The task is to find the biaxial strain in the (001) plane at which the mean nearest-neighbour distance of LiBeP (P4/nmm) reaches 2.3373 Å, within 0.0004 Å. This is answered by calculations with r2SCAN in VASP. Only the settings 0, +0.5, +1 and +1.5 % are available for the runs.

Starting at +1 %, the calculation gives 2.3467 Å.

It is known that stretching a crystal usually moves its atoms apart. As the value so far is too high, the next setting lies on the side this indicates, and the run at 0 % gives 2.3362 Å.

Since the results at 0 % and +1 % enclose the target, +0.5 % is chosen next, between the two. The result is 2.3380 Å.

No available setting meets the target of 2.3373 Å. The neighbouring settings 0 % and +0.5 % bracket it, yet both results fall outside the tolerance. The nearest is +0.5 %, at 2.3380 Å, and linear interpolation between the two places the target at about +0.31 %.